Using PBE in GPAW, I looked for the strain along [11-20] under uniaxial stress at which the minimum direct gap of NaBiS2 (R-3m) equals 1.637 eV to within 0.005 eV. The structures themselves come from an earlier relaxation with PBEsol. Only the following settings could be computed: 0, +1, +2 and +3 %.

I started at +3 % and got 1.569 eV. Because I had started at an extreme setting and fallen short, there was only one direction left to go. I moved to +2 % and obtained 1.607 eV. The linear estimate from the last two runs is about +1.2 %. The nearest setting I can use is +1 %, which gives 1.639 eV. With 1.639 eV at +1 %, I have reached 1.637 eV within the tolerance, after three runs.